Here we search for the pressure that gives Cu2AgSn (F-43m) a Fermi velocity of 12.3 ×10⁵ m/s, within 0.1 ×10⁵ m/s. Each run is a calculation with PBEsol in GPAW. Only the settings 0, 4, 8 and 16 GPa can be used for the runs, so we have to pick from this list.

The calculation at 16 GPa comes first and gives 13.3 ×10⁵ m/s. Here is what we know so far: the first run used the end of the range, and its value is too high. The remaining settings all lie on one side of it. Trying 4 GPa next, we get 12.6 ×10⁵ m/s. The linear estimate from the last two runs is about −1.1 GPa. The closest setting we can use is 0 GPa, which gives 12.2 ×10⁵ m/s. We have hit the target of 12.3 ×10⁵ m/s closely enough, so no more runs are needed. In total the search took three runs.